Search among crystals of space group R-3 for a chosen density

PBEsol+U calculations in VASP are used to find, among 9 crystals of space group R-3, one with a density of 6.824 g/cm³. A result within 0.050 g/cm³ counts as a match. Candidates are calculated one by one.

The table below gives the known mean atomic mass of every candidate.

| candidate | mean atomic mass (u) |
|---|---|
| CoPtF6 | 46 |
| NiPtF6 | 46 |
| CaY2CrO6 | 37 |
| In6MoO12 | 51 |
| In6TeO12 | 53 |
| CaLa2CrO6 | 47 |
| CrIn6O12 | 49 |
| ZnPtF6 | 47 |
| In6WO12 | 56 |

The choice is guided by earlier results for crystals of space group R-3. In these, a higher mean atomic mass mostly comes with a higher density. Starting with In6TeO12 gives 7.132 g/cm³. Above the target. The search turns to In6MoO12, whose mean atomic mass is 51 u, a lower value. Its result is 6.919 g/cm³. A straight line through the last two results puts the target at a mean atomic mass of about 50 u. Of the candidates left, CrIn6O12 comes nearest, with 49 u. It gives 6.821 g/cm³. That is close enough to 6.824 g/cm³. This crystal is the one looked for.